**Thickness of a film with (100) faces required for a target work function in TaNbN2 (Imm2)**

Target: a work function of 4.006 eV for TaNbN2 (Imm2), to within 0.010 eV. Variable: thickness of a film with (100) faces. Calculations: PBE, GPAW 26.7.0. Calculations are available only at 4.4, 5.9, 7.4 and 8.9 Å.

The first run, at 8.9 Å, gives 4.258 eV. The value from the first run, taken at the outermost setting, was too high. This left one side of the range open, and 5.9 Å was tried next, with the result 4.183 eV. The last step went in the right direction but not far enough. The next run, at 4.4 Å, gives 4.008 eV. This satisfies the tolerance for the target value 4.006 eV, and the search ends after three runs.